Finding the biaxial strain in the (001) plane at which Si5GeN8 (Pm) has the required in-plane stress

At which biaxial strain in the (001) plane does the in-plane stress of Si5GeN8 (Pm) reach -6.92 GPa, within 0.60 GPa? This is answered with PET-OMat-S calculations in UPET. The accessible settings are limited to -1.5, -0.75, +0.75 and +1.5 %, and no intermediate values can be run.

The first run, at +1.5 %, gives 6.11 GPa. Because more stretching needs more tensile stress, a value that is too high indicates which side to search next. The choice is -0.75 %, giving -3.28 GPa. Drawing a straight line through the last two results points to about -1.62 %. At -1.5 %, the nearest setting available, the result is -6.69 GPa. That result lies within the tolerance, so the search stops here after three runs.